We search 12 crystals of space group Cm for a shear modulus of 56.20 GPa within 3.00 GPa, calculating each candidate separately with PET-OMat-S in UPET.

The following table lists the volume per atom for each candidate, taken from earlier calculations.

```
candidate      volume per atom (Å³)
Al2Ga2InSb5                    31.3
Fe2NiPdB2                       9.8
SiSnC                          17.1
Ti3WSi8                        14.3
Zn3Al3AsP2S3                   21.0
Pt3IrSi4                       15.1
MgZnCd2Co2O6                   13.7
AlGa3In2SbAs5                  26.7
TaMo3CN                        12.6
GeSnPb3                        37.9
Mg2Cd2TeSe3                    30.0
Mg6Te5S                        32.3
```

In earlier results, crystals of space group Cm whose volume per atom is larger mostly show a shear modulus that is lower. The choice of candidates relies on this. AlGa3In2SbAs5 comes first and gives a shear modulus of 28.91 GPa. Too low, so we choose SiSnC, whose volume per atom is smaller at 17.1 Å³. Its result is 55.27 GPa. The result falls within the tolerance of the target, so this crystal is the one sought, found after two runs.